**Controlling the mean nearest-neighbour distance of YSn3 (Cu3Au type) with the thickness of a film with (111) faces: a worked exercise**

The task is to find the thickness of a film with (111) faces that brings the mean nearest-neighbour distance of YSn3 (Cu3Au type) to 3.1758 Å, within 0.0060 Å. Each run is a calculation with PBEsol in the unnamed code. The calculations are limited to the settings 5.4, 8.1, 10.7 and 13.4 Å.

We begin at 10.7 Å. The result is 3.1426 Å. The value falls short of the target. We do not yet know the direction of change, so a second run is made at 8.1 Å. The result is 3.1760 Å. This lies within the tolerance, so we are done.